Among 14 crystals of two elements, we look for one with a volume per atom of 9.54 Å³, to within 0.50 Å³. Each candidate is calculated in turn with PBEsol+D3(BJ), using the unnamed code.

Each candidate's mean atomic mass is known in advance. Here they are.

| candidate | mean atomic mass (u) |
|---|---|
| SnO (P4/nmm) | 67.35 |
| SbAs (R3m) | 98.34 |
| TiO2 (P4_2/mnm) | 26.62 |
| HfS2 (CdI2 type) | 80.87 |
| MoP (WC type) | 63.46 |
| GaSb (I-4m2) | 95.74 |
| In3Se (P4mm) | 105.86 |
| ZrN (rock salt) | 52.62 |
| AgBr (rock salt) | 93.89 |
| AlAs (zinc blende) | 50.95 |
| Si3N4 (P-43m) | 20.04 |
| MoS2 (P6_3/mmc) | 53.36 |
| MoS2 (R-3m) | 53.36 |
| TaN (WC type) | 97.48 |

We are guided by earlier results for crystals of two elements, in which those with a higher mean atomic mass mostly show a larger volume per atom.

1. We start with TiO2, which gives 10.17 Å³.
2. Since the value is too high, we pick a candidate with a lower mean atomic mass. That is Si3N4, at 20.04 u, which yields 9.72 Å³.

That matches the target of 9.54 Å³, so this crystal is the one sought.